# Finding the pressure that gives Bi2Se3 (Pnma) a chosen lattice parameter a

For Bi2Se3 (Pnma), we look for the pressure that gives a lattice parameter a of 11.236 Å within 0.020 Å. The lattice parameter a is calculated with LDA, using GPAW. Only the following settings can be used in a run: 0, 1.5, 3 and 6 GPa.

We start at 0 GPa. The result is 11.507 Å. At this point the result is too high. It is known that pressure usually shortens the lattice parameters. Applying this, the next setting is 3 GPa, and the run gives 11.242 Å. The value is close enough to the target of 11.236 Å, so no further run is needed.